For MgS (rock salt) I looked for the pressure that gives a minimum direct gap of 6.291 eV, accepting a deviation of up to 0.070 eV. The calculations were done with HSE06@PBE in GPAW. All structures used here had already been relaxed with PBEsol. The settings open to me are 0, 5, 10 and 15 GPa. Nothing in between can be run.

At 0 GPa the result is 4.966 eV.

I began at one end of the available settings. The value was too low, so the only settings left to try were on one side, and I continued with 10 GPa. It gave 5.910 eV.

From the last two runs, a linear estimate points to about 14.0 GPa, so I chose 15 GPa as the nearest available setting. It gives 6.304 eV.

That is within tolerance, so I stopped there.